# Matching a given maximum zone-centre phonon frequency without LO shift among crystals that contain bismuth

Calculations with SevenNet-0 in SevenNet are used to identify, among 14 crystals that contain bismuth, a crystal with a maximum zone-centre phonon frequency without LO shift of 215 cm⁻¹, within 30 cm⁻¹. Candidates are taken one at a time. For each candidate, the volume per atom has been determined in earlier calculations:

| candidate | structure | volume per atom (Å³) |
|---|---|---|
| Mg10GaBi | C2 | 22.990 |
| Ni2BiSb | P-6m2 | 18.559 |
| CuBiC2O6 | R-3 | 11.629 |
| LaSc2BiO6 | R32 | 13.562 |
| ScFeBi2O6 | R3 | 13.448 |
| RbNa2BiI6 | Fm-3m | 53.008 |
| TiPbBi2O6 | Pmm2 | 17.535 |
| KNaBi2O6 | R3 | 16.574 |
| ScAlBi2O6 | R3 | 12.664 |
| LaSc2BiO6 | P4/mmm | 13.508 |
| SrVBi2 | I4/mmm | 29.932 |
| CrBiO4 | Cmcm | 13.208 |
| AlRuBi2O6 | P4/mmm | 11.940 |
| Ba2BiSbS6 | C2/m | 27.583 |

Earlier results for crystals that contain bismuth show that a larger volume per atom mostly goes with a lower maximum zone-centre phonon frequency without LO shift. This tendency guided the choice of candidates.

1. For the first candidate, CrBiO4, the maximum zone-centre phonon frequency without LO shift comes out as 488 cm⁻¹.
2. The value exceeds the target. The next candidate therefore has a larger volume per atom: Ni2BiSb, at 18.559 Å³, which gives 203 cm⁻¹.

This crystal is therefore the one sought.